The task is to find the biaxial strain in the (001) plane at which Zr3HfO8 (Amm2) has a volume per atom of 11.82 Å³, to within 0.05 Å³. Calculations with PET-MAD-S 1.6, run in UPET 0.3.1, are used for this. The admissible settings are -3, -1.5, 0, +1.5 and +3 %, and no values between them are computed.

The search starts at -1.5 %. The result there is 10.99 Å³.

The current value is too low, and stretching a crystal usually gives it more volume. Accordingly, +1.5 % is chosen next. It gives 11.53 Å³.

A straight line through the last two runs reaches the target at about +3.1 %. The nearest available setting is +3 %, which gives 11.82 Å³.

This meets the target of 11.82 Å³ within the tolerance. The search is complete.

The following table gives the runs in the sequence in which they were carried out.

| strain (%) | volume per atom (Å³) |
|---|---|
| -1.5 | 10.99 |
| 1.5 | 11.53 |
| 3 | 11.82 |